Search among films that contain mercury for a specified ionisation energy

The question addressed here is which of 12 films that contain mercury reaches an ionisation energy of 5.27 eV, with a tolerance of 0.05 eV. It is answered by calculating the ionisation energy with PBEsol in VASP, candidate by candidate. For each candidate, the mean nearest-neighbour distance is available from earlier work and appears in the table below.

| candidate | crystal structure | film | mean nearest-neighbour distance (Å) |
|---|---|---|---|
| MgHg4S5(100) | I-4m2 | 6.2 Å | 2.47 |
| Zn2HgTe3(11-20) | P3m1 | 8.8 Å | 2.62 |
| CdHg2Te3(11-20) | P3m1 | 4.6 Å | 2.74 |
| CaHgF4(010) | Cmmm | 11.1 Å | 2.22 |
| CdHgS2(11-20) | R3m | 8.3 Å | 2.47 |
| HgSe(110) | zinc blende | 13.1 Å | 2.60 |
| Zn4HgTe5(11-20) | R3m | 4.4 Å | 2.58 |
| MgZn2HgS4(11-20) | P3m1 | 5.9 Å | 2.33 |
| BaSrHgAs2(11-20) | P3m1 | 6.9 Å | 2.87 |
| HgTe(10-10) | P3_121 | 6.5 Å | 2.74 |
| HgS(10-10) | P6_3mc | 10.8 Å | 2.44 |
| Hg5Se4S(11-20) | R3m | 4.3 Å | 2.55 |

For films that contain mercury, previous results show a tendency for the ionisation energy to be lower where the mean nearest-neighbour distance is larger. This is used to guide the search.

1. For the first candidate, Zn2HgTe3(11-20), the calculation yields 5.11 eV.
2. Too low. The search turns to Zn4HgTe5(11-20), whose mean nearest-neighbour distance of 2.58 Å is smaller, and finds 5.30 eV.

After two runs, Zn4HgTe5(11-20) is found to meet the 5.27 eV target, with a calculated value of 5.30 eV.